The aim is to find the share of Al replaced by Ta that brings the mean nearest-neighbour distance of AlB2 (P6/mmm) to 1.9489 Å within 0.0001 Å. We calculate this with PBEsol in Quantum ESPRESSO 7.5. We compute this quantity only at 0, 33.3, 66.7 and 100 %.

At 100 %, the calculation yields 1.9950 Å.

Because the first run sits at an extreme setting and its value exceeds the target, every remaining candidate lies on one side. The next run uses 33.3 % and yields 1.9489 Å. With this value inside the tolerance around the target of 1.9489 Å, the search concludes.